Which of 9 crystals of two elements has an effective electron mass of 0.66 mₑ within 0.02 mₑ? The effective electron mass is calculated with PBE in CP2K 2026.2, one candidate at a time. Before the calculations, each structure was relaxed with PBEsol. Earlier calculations give the following values of band gap for the candidates.

```
candidate	structure	band gap (eV)
CsSi	I4_1/acd	1.11
Si3N4	P31c	4.75
Nb2O5	C2/c	2.55
Sn3N4	I-43d	0.52
Cs2S3	Cmc2_1	1.36
SiO2	P6_3/mmc	5.34
Y2O3	P-3m1	4.23
Nb2O5	C2/m	2.16
Si7Ge3	R3m	0.50
```

Since earlier results for crystals of two elements show that a larger band gap mostly goes with a larger effective electron mass, the choice follows this trend. The first candidate, Si7Ge3, gives 0.26 mₑ. Since the result is too low, we turn to a larger band gap and take Nb2O5 (C2/c) (2.55 eV). It gives 1.18 mₑ. Linearly, the last two results point to a band gap of about 1.39 eV. Among the remaining candidates, Cs2S3 (1.36 eV) is closest. It gives 0.66 mₑ. The search therefore ends here, with this crystal as the one sought.